The search covers 14 crystals that contain aluminium. The goal is a band gap of 1.115 eV within 0.070 eV, calculated for each candidate in turn with TPSS in VASP. Before these calculations, another method, PBEsol, relaxed the structures.

The table gives the mean atomic mass, already known, for every candidate.

| candidate | mean atomic mass (u) |
|---|---|
| InAlSb2 (Pmc2_1) | 96.33 |
| YAlGe (Cmcm) | 62.84 |
| AlBiO3 (cubic perovskite) | 56.79 |
| La2AlRuO6 (P4/mmm) | 50.19 |
| AlAgAu (R3m) | 110.61 |
| AlAg (R-3m) | 67.43 |
| Al3GaP4 (P-43m) | 34.32 |
| Sc3AlIn2N6 (Cm) | 39.63 |
| MnAl5Co2CuPt (Pm) | 56.63 |
| Al2Ga2SbAs3 (Pmm2) | 67.49 |
| Y2Al3In3N8 (R-3m) | 44.70 |
| AlGa2InAs4 (I-42m) | 72.62 |
| Al3In2P5 (R3m) | 46.55 |
| Ga3AlAs4 (P3m1) | 66.98 |

Earlier results for crystals that contain aluminium show that a higher mean atomic mass mostly goes with a smaller band gap. We use this to choose the next candidate.

You start with AlAg, which gives 0.000 eV. Too low, so you choose Al3GaP4, whose mean atomic mass is lower at 34.32 u. The calculation gives 1.683 eV. A linear estimate from the last two results points to a mean atomic mass near 45.49 u. The closest remaining candidate is Y2Al3In3N8 (44.70 u), which yields 1.503 eV. Joining the last two results by a straight line, you expect the target at a mean atomic mass of about 67.07 u. You pick Ga3AlAs4, at 66.98 u, and get 0.727 eV. The last two points suggest, on a straight line, a mean atomic mass of roughly 55.84 u. Among the remaining crystals MnAl5Co2CuPt is closest, at 56.63 u. Its result is 0.000 eV. The rule of thumb fails for MnAl5Co2CuPt, whose result lies further from the target. Other factors besides the mean atomic mass matter, and the search continues. Since the value falls short of the target, Al3In2P5 comes next, with a lower mean atomic mass of 46.55 u. It gives 1.155 eV. Al3In2P5 yields 1.155 eV and meets the target. This takes six runs in total.